# Crystals of space group I-4m2 that contain nitrogen with a target density of states near the Fermi level: a computational search

Among 12 crystals of space group I-4m2 that contain nitrogen, we seek one with a density of states near the Fermi level of 0.76 states/eV per atom within 0.02 states/eV per atom. The density of states near the Fermi level is calculated for one candidate at a time with PBEsol in GPAW.

For each candidate, the mean nearest-neighbour distance has been determined in earlier calculations. These values are collected below.

| candidate | mean nearest-neighbour distance (Å) |
|---|---|
| Hf4CN | 2.23 |
| Hf4CN2 | 2.23 |
| ZrHf2NbN4 | 2.23 |
| ZrHf2TaN4 | 2.23 |
| HfSeSN2 | 2.10 |
| AlIn2AsN2 | 2.15 |
| Ti2Mo2CN | 2.02 |
| Ti2W2CN | 2.03 |
| Ti2Ru2CN | 2.03 |
| ZrSeSN2 | 2.10 |
| TiSeSN2 | 2.07 |
| Zr4CN2 | 2.24 |

As earlier results for crystals of space group I-4m2 that contain nitrogen show, candidates whose mean nearest-neighbour distance is larger usually have a density of states near the Fermi level that is lower. The search is steered by this trend.

The first candidate is ZrHf2TaN4, with a calculated density of states near the Fermi level of 0.35 states/eV per atom.

With the result too low, Ti2W2CN is selected for its smaller mean nearest-neighbour distance (2.03 Å). Its calculated value is 0.75 states/eV per atom.

This identifies the crystal sought, and no further candidates need to be examined.